This entry searches 10 crystals of space group Amm2 for one with a density of 5.2 g/cm³, allowing 0.2 g/cm³. I calculate candidates in turn with PBE, using SIESTA. Here is the mean atomic mass of each candidate, known beforehand.

| candidate | mean atomic mass (u) |
|---|---|
| BaTi2PbO6 | 54 |
| BaZr2PbO6 | 62 |
| BaHf2PbO6 | 80 |
| Li3La3Si4 | 55 |
| Ti2TaPd3Si3 | 76 |
| Mg3CdF8 | 28 |
| CaZn3O4 | 38 |
| HfTi3Si8 | 46 |
| MgNb2SnO8 | 38 |
| Ni5AuSn2 | 91 |

Earlier results for crystals of space group Amm2 show that those with a higher mean atomic mass mostly have a higher density. This guides the choice of the next candidate.

1. The calculation for Mg3CdF8, the first candidate, gives 3.7 g/cm³.
2. Since the value is too low, a higher mean atomic mass is needed. CaZn3O4 has 38 u and gives 4.4 g/cm³.
3. A straight line through the last two results puts the target at a mean atomic mass of about 49 u. Of those left, HfTi3Si8 comes nearest (46 u). It gives 5.1 g/cm³.

The search is complete after three runs, since this crystal is the one that was looked for.